### Searching crystals that contain indium for a target longitudinal speed of sound

We search 12 crystals that contain indium for a longitudinal speed of sound of 4.77 km/s, allowing 0.20 km/s. One candidate at a time is calculated with PET-MAD-S 1.6 in UPET 0.3.1. Each candidate comes with its mean atomic mass, which is already known:

\begin{tabular}{lrr}
\hline
candidate & structure & mean atomic mass (u) \\
\hline
Al2GaIn3Sb3As3 & Cm & 88.2 \\
Ga2InB2N5 & I-4m2 & 34.6 \\
InTlAg2S4 & I-4 & 82.9 \\
In2CuBiSe2 & I-4m2 & 110.0 \\
Ga2InAsN2 & P3m1 & 59.5 \\
Al2GaInN4 & Pm & 36.8 \\
Al3InSb2P2 & Pmm2 & 62.7 \\
Sc3InN4 & Pm-3m & 38.2 \\
LiY2Zn8In & Pmmm & 68.6 \\
In3Ag3BiSb & Pm & 124.9 \\
In6SbAs3P2 & P3m1 & 91.4 \\
Ga3In3Sb5P & Pm & 99.5 \\
\hline
\end{tabular}

Earlier results for crystals that contain indium show that those with a higher mean atomic mass mostly have a lower longitudinal speed of sound. This guides the choice of the next candidate.

The calculation for In2CuBiSe2, the first candidate, gives 3.41 km/s. This is too low, so the next candidate has a lower mean atomic mass: Al2GaIn3Sb3As3, at 88.2 u. It gives 4.09 km/s. A straight line through the last two points reaches the target at a mean atomic mass near 66.4 u. Closest among the rest is LiY2Zn8In, with 68.6 u, giving 4.28 km/s. Below the target: the next choice is Al3InSb2P2, with a lower mean atomic mass of 62.7 u, giving 5.04 km/s. Outcome of the search: no crystal found. The guiding rule, applied to the data collected, narrows the mean atomic mass of the wanted crystal to the range from 62.7 u to 68.6 u. No candidate left untried has a mean atomic mass inside it. Closest so far: Al3InSb2P2, at 5.04 km/s.